Using rigid-ion Morse in LAMMPS 22 Jul 2025, we look for the pressure at which ZnGeO3 (R-3) reaches a lattice parameter c of 13.7847 Å, allowing 0.0070 Å either way. Only a fixed set of settings is available for runs, namely 0, 1.5, 3 and 4.5 GPa.

Starting at 0 GPa, we get 13.8323 Å.

So far the result is too high. The physics helps here: pressure usually shortens the lattice parameters. Following that, we go to 1.5 GPa, which gives 13.7855 Å.

With that, the result is inside the tolerance and no further runs are needed.